**TaNbN2 (Pmm2): finding the pressure that gives the wanted mean nearest-neighbour distance**

At what pressure does the mean nearest-neighbour distance of TaNbN2 (Pmm2) reach 2.1957 Å, within 0.0006 Å? We answer this with PBEsol calculations in Quantum ESPRESSO. Pick from 0, 1.5, 3 and 6 GPa. Those are the only settings we can run.

We start at 0 GPa. The result is 2.2070 Å. The last value was too high. Since pressure usually brings the atoms closer together, the right move is toward 3 GPa. The result there is 2.2012 Å. The linear estimate from the last two runs is about 5.8 GPa. The nearest setting is 6 GPa. There we get 2.1956 Å. This is close enough to the target of 2.1957 Å, and we stop after three runs.

Here are all the runs from above, in the order in which they were done.

| pressure (GPa) | mean nearest-neighbour distance (Å) |
|---|---|
| 0 | 2.2070 |
| 3 | 2.2012 |
| 6 | 2.1956 |